**A search among crystals that contain gallium for a given minimum direct gap**

Among 11 crystals that contain gallium, one with a minimum direct gap of 1.3 eV, within 0.1 eV, is sought. Calculations with G0W0@PBEsol in VASP 6.6.1 are run one candidate at a time. All structures come from an earlier relaxation with PBEsol.

The candidates and their known mean atomic masses are listed below.

```json
[
  {"candidate": "AlGa3P4", "structure": "Amm2", "mean atomic mass (u)": 45.0},
  {"candidate": "GaAlN2", "structure": "Pmn2_1", "mean atomic mass (u)": 31.2},
  {"candidate": "GaP", "structure": "zinc blende", "mean atomic mass (u)": 50.3},
  {"candidate": "AlGaB2N4", "structure": "Amm2", "mean atomic mass (u)": 21.8},
  {"candidate": "Al2Ga2SbAs3", "structure": "Fmm2", "mean atomic mass (u)": 67.5},
  {"candidate": "AlGa2As2P", "structure": "I-4m2", "mean atomic mass (u)": 57.9},
  {"candidate": "AlGa3SbP3", "structure": "R3m", "mean atomic mass (u)": 56.4},
  {"candidate": "ScAlGa2O6", "structure": "Cm", "mean atomic mass (u)": 30.7},
  {"candidate": "AlGaAg2O4", "structure": "P-3m1", "mean atomic mass (u)": 47.1},
  {"candidate": "Al2GaN3", "structure": "P6_3mc", "mean atomic mass (u)": 27.6},
  {"candidate": "ScGaInN3", "structure": "P3m1", "mean atomic mass (u)": 45.3}
]
```

Among crystals that contain gallium, a higher mean atomic mass mostly goes with a smaller minimum direct gap. This follows from earlier results and guides the search.

The first candidate is AlGaAg2O4. Its minimum direct gap comes out at 3.7 eV.

This is too high, so the next candidate has a higher mean atomic mass: AlGa2As2P, with 57.9 u. It gives 2.1 eV.

A straight line through the last two results puts the target at a mean atomic mass of about 63.3 u. Of the candidates left, Al2Ga2SbAs3 comes nearest, with 67.5 u. It gives 1.3 eV.

This is the crystal we were looking for. No more candidates are needed.